**Among crystals of space group P2/m, one crystal with the wanted quasiparticle mass enhancement**

The task is to find, among 9 crystals of space group P2/m, one whose quasiparticle mass enhancement equals 2.05 to within 0.02. Candidates are calculated one after another with PBEsol+DMFT, using w2dynamics. The crystal structures used here had previously been relaxed with r2SCAN. DMFT describes the paramagnet at 600 K.

The following table gives the maximum lasting d-shell moment for every candidate, taken from earlier calculations.

```
candidate     max. lasting moment of a d shell (μB)
Cu2PdPtO4                                       0.6
Al7Co5Pt2                                       0.4
HfTiO                                           0.1
NbMoAs4                                         0.1
Co2CuPtO4                                       0.2
Al5Co2NiIr2                                     0.2
Al7Co3Ni2Pt2                                    0.4
VMoC                                            0.1
Al7Ni5Pt2                                       0.0
```

Earlier results for crystals of space group P2/m show that those with a larger maximum lasting d-shell moment mostly also have a larger quasiparticle mass enhancement, and this guides the choice among the candidates.

Calculated first, Co2CuPtO4 has a quasiparticle mass enhancement of 1.17.

Since the value is too low, the next candidate should have a larger maximum lasting d-shell moment. Cu2PdPtO4, with 0.6 μB, gives 2.06.

The result identifies this crystal as the one sought, which concludes the search.